**Finding the right strain along [001] under uniaxial stress for a chosen minimum direct gap in HfTiO4 (I4_1md)**

We look for the strain along [001] under uniaxial stress that gives HfTiO4 (I4_1md) a minimum direct gap of 2.36 eV, within 0.01 eV. Each run is a rev-vdW-DF2 calculation in VASP. Runs were possible at a fixed set of settings only. These were 0, +1.2, +2.4 and +3.6 %.

At 0 %, the calculation gives 2.47 eV. With +2.4 %, the value is 2.36 eV. This setting comes next because the first run, at one end of the range, gave a value that was too high. Only one side was left to try. The value is within the tolerance. No further runs are needed.